## BeSnTeC (I2_12_12_1): finding the pressure that gives a wanted volume per atom

We looked for the pressure at which the volume per atom of BeSnTeC (I2_12_12_1) comes to 19.26 Å³, allowing a tolerance of 0.07 Å³. Each run used r2SCAN in VASP. Bear in mind that we can only look at 0, 1.5, 3 and 4.5 GPa, since those are the settings for which runs can be done here.

A first calculation at 4.5 GPa yields 18.45 Å³. The value so far is too low. Since pressure lowers the volume per atom, the next setting to try is 3 GPa, which gives 18.75 Å³. A straight-line estimate through the last two runs lands at about 0.4 GPa. Since 0 GPa is the nearest available setting, that was run next, giving 19.43 Å³. The results at 0 GPa and 3 GPa fall on either side of the target. A run at 1.5 GPa, in between, gives 19.07 Å³. The search ends without a match. Settings 0 GPa and 1.5 GPa sit next to each other and bracket the target of 19.26 Å³, yet both miss it by more than the tolerance. Of the two, 0 GPa comes closest at 19.43 Å³, and linear interpolation puts the target at roughly 0.7 GPa.

The table below lists every run described above, in the order in which they were made.

```
pressure (GPa),volume per atom (Å³)
4.5,18.45
3,18.75
0,19.43
1.5,19.07
```